**Finding the pressure that gives VFeNiSi (I-4m2) the wanted mean nearest-neighbour distance**

The task was to determine the pressure that brings the mean nearest-neighbour distance of VFeNiSi (I-4m2) to 2.421 Å within 0.003 Å. I used PBE in VASP for this. Please keep in mind that the runs are restricted to 0, 4, 8, 12 and 16 GPa.

I began at 0 GPa, which gave 2.464 Å. It is known that pressure usually brings the atoms closer together. As the value was too high, the next run used 4 GPa, and the result was 2.449 Å.

A linear estimate based on the last two runs gives about 11.5 GPa, so I took the nearest available setting, 12 GPa. It gave 2.422 Å. As this is within the tolerance, no further runs were needed. The search took three runs in total.